This entry records the search for a crystal, among 9 films that contain iridium, with a surface energy of 0.855 J/m², within 0.030 J/m². The surface energy is calculated with CHGNet 0.3.0 in the chgnet package, one candidate at a time.

The table below shows the mean nearest-neighbour distance of each candidate, as obtained in earlier calculations.

```
candidate         crystal structure    film  mean nearest-neighbour distance (Å)
Al2CoIr(110)                 P4/mmm   4.1 Å                                 2.47
PtIrSiGe(010)                P2_1/m   5.4 Å                                 2.42
Mn3Ir(0001)                P6_3/mmc   8.0 Å                                 2.47
Co3Ir(0001)                P6_3/mmc   4.1 Å                                 2.45
Co2NiIr(110)                   Pmmm   6.3 Å                                 2.48
Ni3IrSi2Ge2(100)               I4mm   9.3 Å                                 2.35
Co3Ir2(001)                    Immm   6.5 Å                                 2.43
TiIrO4(100)                    Cmmm  12.8 Å                                 1.96
CoNiIrSi6(100)                 Imm2   7.6 Å                                 2.29
```

Earlier results for films that contain iridium show that those with a larger mean nearest-neighbour distance mostly have a higher surface energy. This trend guides the choice of the next candidate.

The first candidate is Al2CoIr(110), whose surface energy comes out as 1.208 J/m².

Too high, so Ni3IrSi2Ge2(100) is tried next, with a smaller mean nearest-neighbour distance of 2.35 Å. Its result is 0.484 J/m².

A linear estimate from the two most recent results places the target near a mean nearest-neighbour distance of 2.41 Å. The closest remaining candidate is PtIrSiGe(010) (2.42 Å), which yields 0.871 J/m².

The deviation from the target is within the tolerance, which identifies this crystal as the one sought.